Target Young's modulus in crystals that contain arsenic

We look for a Young's modulus of 85.92 GPa, within 5.00 GPa, among 12 crystals that contain arsenic. Each candidate gets its own MACE-MPA-0 calculation in MACE. The mean nearest-neighbour distance of every candidate has been calculated before. These values appear in the table.

```
candidate           mean nearest-neighbour distance (Å)
VWAs2 (P-3m1)                                      2.50
In6SbAs5 (P31m)                                    2.69
GaIn2As3 (Cm)                                      2.58
Al3In2As4N (Cm)                                    2.31
BaNi2AsP (I4mm)                                    2.49
MnCoAs (P-62m)                                     2.40
ZnAlAsSe (R3m)                                     2.45
Al3As2P (Imm2)                                     2.41
Li5ZrAs2N (P4/mmm)                                 2.27
AlGa3Sb3As (Cm)                                    2.59
CsMg4As2P (P4/mmm)                                 2.81
CdSnAs2 (I-42d)                                    2.67
```

Earlier results for crystals that contain arsenic show that a larger mean nearest-neighbour distance mostly goes with a lower Young's modulus. This guides the choice among these candidates.

The first candidate is In6SbAs5. Its Young's modulus comes out at 53.91 GPa.

Since the result is too low, the next choice is AlGa3Sb3As, with a smaller mean nearest-neighbour distance of 2.59 Å. The calculation gives 67.53 GPa.

A linear estimate from the last two results points to a mean nearest-neighbour distance of about 2.45 Å. The closest candidate left is ZnAlAsSe, with 2.45 Å. Its result is 83.71 GPa.

Its result lies within the tolerance of the target value, 85.92 GPa. This crystal is the one sought.